At which pressure does the mean nearest-neighbour distance of Ba2ZrSnO6 (Fm-3m) reach 2.235 Å, within 0.002 Å? Calculations with PBEsol in VASP 6.6.1 answer this. Only the values 0, 2, 4, 6 and 8 GPa can be sampled in the calculations.

The starting point is 6 GPa. It gives 2.217 Å. The last value was too low. It is known that pressure usually brings the atoms closer together. This points to 2 GPa as the next setting. The run gave 2.234 Å. This meets the target of 2.235 Å within the tolerance. The search ends.